# Looking through point defects in crystals that contain nitrogen for a given change in volume per atom

Among 9 point defects in crystals that contain nitrogen, which one reaches a change in volume per atom of 7.5 %, to within 0.4 %? Candidates are calculated one by one with GFN1-xTB in tblite 0.8.0.

The distance to the site's neighbours of each candidate is known from earlier calculations and is listed below.

| candidate | crystal structure | defect | mean distance to neighbours (Å) |
|---|---|---|---|
| ScGa5N6 | R3 | O-doped, cell of 24 atoms | 2.12 |
| GaInN2 | P-4m2 | Ge-doped, −2% biaxial strain in the (001) plane, cell of 32 atoms | 1.93 |
| HfTi4N5 | C2/m | C-doped, cell of 30 atoms | 2.11 |
| Ti4C3N | R-3m | B-doped, cell of 32 atoms | 2.16 |
| TiN | rock salt | Ga-doped, cell of 32 atoms | 2.13 |
| Sc2Ga5InN8 | P-42m | Pb-doped, cell of 32 atoms | 2.24 |
| Ti4CN3 | Pmmm | 16.7% Cl | 2.39 |
| B4AsN3 | P3m1 | 8.33% C | 1.63 |
| B6PN5 | P31m | 25% C | 1.62 |

For point defects in crystals that contain nitrogen, those whose distance to the site's neighbours is larger have mostly had a change in volume per atom that is larger as well, according to earlier results. That guides which candidate comes next.

The first candidate is B-doped Ti4C3N, and its change in volume per atom comes out as 1.0 %. Since the value is too low, a larger distance to the site's neighbours is needed. Ti4CN3 with 16.7% Cl has 2.39 Å and gives 9.2 %. That is too high, so the next candidate should have a smaller distance to the site's neighbours: Pb-doped Sc2Ga5InN8, with 2.24 Å. It gives 7.3 %. Pb-doped Sc2Ga5InN8 gives 7.3 % and so meets the target of 7.5 %. The search used three runs.